Here are 10 crystals of space group Cmcm. We want one whose volume per atom comes to 16.9 Å³, within 0.2 Å³. Candidates are calculated one after another with PBE+U in VASP.

The following table lists the known mean atomic mass of each candidate:

```
candidate,mean atomic mass (u)
VZnNiO4,34
HfCo2O5,47
KVCdF7,34
MnMoO3F2,34
NaCoPbO4,50
Zr2MnO5,40
LiNiGeO4,29
CsLiMnO3,40
Nd2GdAlCo3,93
GdGa10Ni2,75
```

Earlier results for crystals of space group Cmcm show a pattern. Those with a higher mean atomic mass mostly have a larger volume per atom. That helps steer the search.

We start with MnMoO3F2. The calculation gives 13.8 Å³. This is below the target. A candidate with a higher mean atomic mass should help, and NaCoPbO4 has one, at 50 u. Its result is 14.0 Å³. The result is too low. The next pick is GdGa10Ni2, with a higher mean atomic mass of 75 u. It returns 16.8 Å³. The result falls within the tolerance. This is the crystal the search set out to find.